# Locating the strain along [001] under uniaxial stress at which Co (fcc) attains a given mean nearest-neighbour distance

The aim was to find the strain along [001] under uniaxial stress for which Co (fcc) has a mean nearest-neighbour distance of 2.4382 Å, to a tolerance of 0.0010 Å. Calculations were carried out with PBEsol in the unnamed code. Runs are available at -3, -2, -1 and 0 % and at no other settings.

We began at -1 %, which yielded 2.4462 Å.

It is known that stretching a crystal usually moves its atoms apart. With the current value too high, the search moved to -2 %, where the result was 2.4389 Å. With this value inside the tolerance, the search was concluded.